We ask which of 9 films that contain palladium has a maximum atomic spin moment of 2.00 μB, within 0.05 μB. We compute the maximum atomic spin moment for one candidate at a time with LDA in GPAW. Structural relaxation preceded these calculations and used PBEsol. The following table lists the density of states near the Fermi level of every candidate from earlier calculations.

```
candidate,crystal structure,film,DOS within 0.2 eV of the Fermi level (states/eV per atom)
Co3Pd2Ir(100),–,"8 Å, Ir at the surface",1.4
NiPd(001),–,"9 Å, Pd at the surface",1.6
Co2Pd3(111),–,"11 Å, Co at the surface",1.3
Co2PdPt(001),–,"9 Å, Pt at the surface",1.3
Ni2PdPt(001),–,"9 Å, Pt at the surface",1.6
Ni2Pd3(111),–,"11 Å, Ni at the surface",2.0
Ni2Pd(100),Immm,6.5 Å,1.9
CoPd(100),–,"8 Å, Pd at the surface",1.1
Fe2CoPd(110),P4/mmm,3.8 Å,0.8
```

Among films that contain palladium, those with a higher density of states near the Fermi level mostly have a smaller maximum atomic spin moment, according to earlier results. The search uses this trend.

We start with NiPd(001), which gives 0.82 μB.

The result undershoots. A lower density of states near the Fermi level should help, so we take CoPd(100) (1.1 states/eV per atom). It returns 2.00 μB.

The search is complete after two runs, as this crystal meets the target within the tolerance.